# A search of crystals that contain zinc for a given minimum direct gap

Problem: find one of 9 crystals that contain zinc with a minimum direct gap of 0.4 eV, allowing 0.1 eV. Calculations use LDA in CP2K, one candidate at a time. Values of formation energy for the candidates, known from earlier calculations, are given in the table.

```
candidate   structure  formation energy (eV/atom)
Zn3Se2S          P3m1                      -0.761
Zn5Se2S3           Cm                      -0.827
ZnGa2Se4          I-4                      -0.629
KZnSb          P6_3mc                      -0.294
Zn4Te3Se         P4mm                      -0.330
Zn2GaIn3O8         Cm                      -1.792
Zn4HgSe2S3        R3m                      -0.687
Zn4PbTe4Se        R3m                      -0.359
Zn3Cd3SeS5       P3m1                      -0.738
```

The choice is guided by a trend seen in earlier results for crystals that contain zinc: a higher formation energy mostly comes with a smaller minimum direct gap.

For ZnGa2Se4, the first candidate, the calculation gives 1.4 eV.

This result is too high. A crystal with a higher formation energy is tried next. That is KZnSb, with a formation energy of -0.294 eV/atom. It gives 0.3 eV.

The search therefore ends with this crystal.